### Searching among crystals that contain zirconium for a prescribed band gap

Calculations with VASP 6.6.1, using LAK, are performed candidate by candidate in order to find which of 11 crystals that contain zirconium has a band gap of 5.419 eV, within 0.200 eV. All structures had been relaxed beforehand at the PBEsol level.

The following table lists the known mean atomic mass of all candidates.

```
candidate   structure  mean atomic mass (u)
Ba3Zr2O7       I4/mmm                 58.87
ZrSi5Ge5C          Cm                 50.57
Zr5C2N3          R-3m                 52.22
ZrTi3Si4           Pm                 43.40
ZrHfCo4Ge4       Cmmm                 79.60
ZrSi3O8            C2                 25.29
SrZrO3         P4/mbm                 45.37
ZrNbPb2O6      P4/mmm                 69.45
ZrTi2Pb3O9         Cm                 63.50
ZrO2         P4_2/nmc                 41.07
ZrZnO3            R3c                 40.92
```

The choice is guided by earlier results for crystals that contain zirconium, in which the band gap is mostly smaller where the mean atomic mass is higher.

We begin with ZrO2, which gives 4.760 eV. The next candidate, ZrZnO3, has a lower mean atomic mass, namely 40.92 u, since the last result was too low. Its value is 4.618 eV. Against expectation, ZrZnO3 lies further from the target than before, which shows that the mean atomic mass alone does not decide the outcome. We proceed with the search. As the result falls short of the target, the next candidate should have a lower mean atomic mass. ZrSi3O8, with 25.29 u, yields 5.390 eV. This is the crystal that was sought, and the search ends after three runs.